Calculations at the LDA level with SIESTA were used to find the biaxial strain in the (001) plane for which the band gap of Sc2AlGaN4 (Cm) equals 0.98 eV to within 0.01 eV. Prior to these calculations, all structures were relaxed at the PBE level. The available settings are restricted to -4.5, -3, -1.5 and 0 %.

The search was started at 0 %, where 0.90 eV was found. The first run was performed at an end of the range of settings and fell short of the target. The remaining candidates therefore lay on one side only, and the calculation was repeated with -1.5 %, giving 0.96 eV. Since the previous change was insufficient though correct in direction, the next run was made further on, at -4.5 %, yielding 1.15 eV. The target lies between the results at -4.5 % and -1.5 %, so -3 % was chosen next. It gave 0.98 eV. This is within the tolerance, and the search was therefore ended.